My aim was a crystal with a density of states near the Fermi level of 0.978 states/eV per atom, within 0.030 states/eV per atom, chosen from 9 crystals of space group Pmm2 that contain copper. I calculated each candidate's density of states near the Fermi level in turn with PBE in GPAW. The table below lists the volume per atom for every candidate, taken from earlier calculations.

<table>
<tr><th>candidate</th><th>volume per atom (Å³)</th></tr>
<tr><td>TiTaCu2</td><td>15.1</td></tr>
<tr><td>Ni3Cu3Sn2</td><td>13.7</td></tr>
<tr><td>CuAg2Sn</td><td>17.9</td></tr>
<tr><td>NiCu2Ir</td><td>12.5</td></tr>
<tr><td>TiNbCu2</td><td>14.9</td></tr>
<tr><td>Cu3Ag3Sn2</td><td>17.1</td></tr>
<tr><td>CoNiCu2</td><td>11.4</td></tr>
<tr><td>MgCuPCl</td><td>22.9</td></tr>
<tr><td>TiVCu2</td><td>13.6</td></tr>
</table>

For crystals of space group Pmm2 that contain copper, earlier results show a clear tendency: a larger volume per atom mostly comes with a lower density of states near the Fermi level. I let this guide the choice.

The first candidate is TiVCu2, and its density of states near the Fermi level comes out as 0.816 states/eV per atom. The result is below the target, so I picked CoNiCu2, whose volume per atom is smaller at 11.4 Å³. It gives 0.981 states/eV per atom. That value is what I was looking for, so the search ends with this crystal.